For KNaAl2Te4 (I422), the strain along [001] under uniaxial stress is sought at which the uniaxial stress equals -0.989 GPa within a tolerance of 0.200 GPa. The calculations are done with PET-OMAD-S in UPET 0.3.1. Calculations can be carried out only at the following settings: -3, -1.5, +1.5 and +3 %.

The initial calculation at +1.5 % yields 0.968 GPa. It is known that more stretching needs more tensile stress. As the value so far is too high, the next setting lies on the side this indicates, and the run at -3 % gives -1.947 GPa. A straight line through the last two runs reaches the target at about -1.5 %. The nearest available setting is -1.5 %, which gives -0.955 GPa. The result agrees with the target of -0.989 GPa within the tolerance, so the search is complete after three runs.